Crystals that contain potassium: looking for a given minimum direct gap

We are looking for a crystal among 10 crystals that contain potassium whose minimum direct gap is 1.1 eV, give or take 0.1 eV. Each candidate is calculated separately with PBEsol in SIESTA 5.4.2.

For every candidate, the mean atomic mass is known beforehand and listed here.

| candidate | mean atomic mass (u) |
|---|---|
| K3As (P6_3/mmc) | 48.1 |
| KCaHfNbO6 (F-43m) | 44.7 |
| KLiZnS2 (I-4m2) | 35.1 |
| KNaTe (P4/nmm) | 63.2 |
| KNaH2O2 (Pm) | 16.0 |
| KMgAs (P4/nmm) | 46.1 |
| KMgSb (P4/nmm) | 61.7 |
| KTiCuN2 (P-4m2) | 35.7 |
| KSnP (P6_3mc) | 62.9 |
| K4AgAuSbP (Cm) | 76.7 |

The choice is guided by what earlier results show for crystals that contain potassium: where the mean atomic mass is higher, the minimum direct gap is mostly smaller. Our first candidate, KNaTe, gives a minimum direct gap of 2.0 eV. Too high. We pick K4AgAuSbP, whose mean atomic mass is higher at 76.7 u, and obtain 1.1 eV. This is the crystal we were looking for, so the search stops here.